### The elastic constant C44 across crystals that contain manganese: a search for one value

Which of 12 crystals that contain manganese has an elastic constant C44 of 84 GPa, within 6 GPa? We calculate the elastic constant C44 with LDA in the unnamed code, one candidate at a time.

We already know the volume per atom of each candidate from previous calculations. The values are as follows.

| candidate | structure | volume per atom (Å³) |
|---|---|---|
| MnCoRhGe | F-43m | 12.14 |
| Mn6NiIrN2 | P4/mmm | 9.77 |
| Mn3Ge2Pb | P6/mmm | 15.24 |
| Mn2FeNi | P4/mmm | 9.87 |
| Mn6ZnGeC2 | P4/mmm | 10.30 |
| Mn4Co3Ni | P4/mmm | 10.85 |
| MnPt | CsCl type | 14.06 |
| La2MnRuO6 | Fm-3m | 11.26 |
| Mn4Co3Pt | P4/mmm | 11.51 |
| MnFe | CsCl type | 10.30 |
| MnCo2Si | Heusler | 10.44 |
| MnZnS2 | P4/mmm | 14.87 |

The choice follows a trend seen in earlier results for crystals that contain manganese. Those with a larger volume per atom mostly have a lower elastic constant C44.

We begin the search with Mn6NiIrN2 and obtain 142 GPa.

That is too high, so we turn to a crystal with a larger volume per atom: Mn4Co3Pt, with 11.51 Å³. It gives 136 GPa.

Since the value lies above the target, we move to a larger volume per atom and take MnCoRhGe, at 12.14 Å³. It yields 112 GPa.

We need a lower value, so we choose MnPt, with a larger volume per atom of 14.06 Å³. Its result is 116 GPa.

The result for MnPt moves away from the target, against the rule of thumb, so the volume per atom does not decide everything. We need a lower value, so we choose Mn3Ge2Pb, with a larger volume per atom of 15.24 Å³. Its result is 86 GPa.

With this crystal the search is complete after five runs, since it is the one we are looking for.